Thickness of a film with (100) faces as a handle on the band gap of Li2CdSiO4 (C2/m)

Using r2SCAN in VASP, we vary the thickness of a film with (100) faces for Li2CdSiO4 (C2/m) until its band gap comes to 2.762 eV, within 0.020 eV. The structures used here come from an earlier relaxation with PBEsol. The set of possible settings is limited to 4.8, 9.6, 14.4 and 19.2 Å.

We start at 14.4 Å and obtain 2.296 eV. The value is below the target. Since one run gives no direction, we try 19.2 Å next, which gives 2.286 eV. That moved away from the target. We go to the other side instead, to 9.6 Å, and get 2.515 eV. The last step went the right way but not far enough, so we go further, to 4.8 Å. It gives 2.752 eV. This is within the tolerance, so the search ends here.